# Screening crystals of space group Amm2 for a target band gap

The aim is to find which of 9 crystals of space group Amm2 has a band gap of 0.34 eV, within 0.07 eV. The band gap is calculated for one candidate at a time with PBEsol+D3 in GPAW. The calculations use geometries relaxed earlier with PBE. The following table gives the known mean atomic mass of each candidate.

```
candidate   mean atomic mass (u)
AlIn3P2N2                     58
CaZn3S4                       46
MgCd2PbO4                     65
B4Sb3P                        55
Mg3ZnO4                       25
MgCd2SnO4                     54
Al4Sb3P                       63
AlIn3As2P2                    73
AlIn3Sb2P2                    85
```

The candidates are crystals of space group Amm2. For such crystals of space group Amm2, earlier results link a higher mean atomic mass with a smaller band gap in most cases. The choice relies on this link. For the first candidate, CaZn3S4, the band gap comes out as 1.85 eV. The result is too high, so the next candidate has a higher mean atomic mass: AlIn3As2P2, at 73 u. It gives 0.32 eV. After two runs, AlIn3As2P2 gives 0.32 eV and meets the target.